## Tuning of the strain normal to the plane of La2ScAlO6 (R-3) by biaxial strain in the (0001) plane

For La2ScAlO6 (R-3), the biaxial strain in the (0001) plane giving a strain normal to the plane of 1.2 % within 0.1 % is located with PBEsol calculations in VASP 6.6.1. Runs are restricted to -1.6, -0.8, +0.8 and +1.6 %, and no other settings can be used.

The calculation at -0.8 % yields 0.6 %. It is known that a crystal that is stretched in a plane usually gets thinner across it. With the current value too low, -1.6 % was therefore chosen next, and 1.2 % was obtained. The target of 1.2 % is thus met within the tolerance, and the search is concluded after two runs.